For ZnHgTeSe (R3m), the mean nearest-neighbour distance should come to 2.5471 Å, within 0.0020 Å, and the task is to find the biaxial strain in the (10-10) plane that does this. Calculations are made with LDA in CP2K. For reference, the settings that can be run are -3, -2, -1 and 0 %. Values in between cannot be computed directly.

At -3 % the result is 2.5371 Å. The value so far is too low. Since stretching a crystal usually moves its atoms apart, the next run moves to -1 %, which gives 2.5584 Å. A straight line through the last two runs reaches the target at about -2.1 %. The nearest available setting is -2 %, which gives 2.5474 Å. This meets the target of 2.5471 Å within the tolerance, which ends the search.